To find a crystal among 16 crystals that contain molybdenum with a mean nearest-neighbour distance of 1.964 Å (within 0.030 Å), I calculated candidates one at a time using MACE-MPA-0 in MACE 0.3.16.

For all candidates, the mean atomic mass is known beforehand:

```
candidate   structure  mean atomic mass (u)
NbWMo6           Pmmm                 106.6
CoCuMo6          Pm-3                  87.3
V2WMoO8            P1                  42.5
Ru3Mo           P-6m2                  99.8
Fe2MoB4          Immm                  35.8
Ba2TiMoS6       P-3m1                  61.1
MoSiGe           Cmmm                  65.6
MoSiAs         P4/nmm                  66.3
MoP            I4_1md                  63.5
AlCo2Mo       Heusler                  60.2
VMo3Si4Ge4       Imm2                  61.8
TiMoCN             Pm                  42.5
HfMoN2            P-6                  75.6
MnFeMo2        P4/mmm                  75.7
Nb2Co7Mo4         R3m                  75.5
MoB4             Immm                  27.8
```

For crystals that contain molybdenum, earlier results suggest that a higher mean atomic mass usually comes with a larger mean nearest-neighbour distance, so the choice follows that trend.

1. I began with MoSiAs and got a mean nearest-neighbour distance of 2.572 Å.
2. That is too high, so a crystal with a lower mean atomic mass comes next: MoB4, whose mean atomic mass is 27.8 u. It gives 1.896 Å.
3. From a linear estimate, the target should be near a mean atomic mass of 31.7 u. Among the remaining crystals, Fe2MoB4 (35.8 u) is closest and gives 1.943 Å.

Close enough: this is the crystal that was wanted.